AlSb (zinc blende): the biaxial strain in the (001) plane that gives a wanted minimum direct gap

Using VASP 6.6.1 and r2SCAN+rVV10, we sought the biaxial strain in the (001) plane at which the minimum direct gap of AlSb (zinc blende) comes to 2.19 eV, with a tolerance of 0.01 eV. We can run at -4.5, -3, -1.5 and 0 % and at no other setting.

The first run, at 0 %, gives 2.05 eV. With the first run at an extreme setting and its value too low, the search can only continue to one side. -3 % gives 2.19 eV. That is within tolerance, so no further run is needed. The search took two runs.